The task is to find the biaxial strain in the (0001) plane at which AlGaIn2O6 (P-6m2) has a density of 5.906 g/cm³, allowing a deviation of 0.010 g/cm³. To do so, we perform calculations with PBE in VASP. It should be kept in mind that runs are possible at -1, 0, +1 and +2 % and at no other settings.

To begin with, we try -1 %, and the result is 6.099 g/cm³. The current value is too high. From physics we expect the following: stretching a crystal usually lowers its density. Following this, we continue with 0 % and obtain 6.028 g/cm³.

Assuming a straight line through the two most recent points, we expect the target at about +1.7 %. The run at +2 %, the nearest available setting, gives 5.904 g/cm³. This is within the tolerance of the target, so the search ends here after three runs.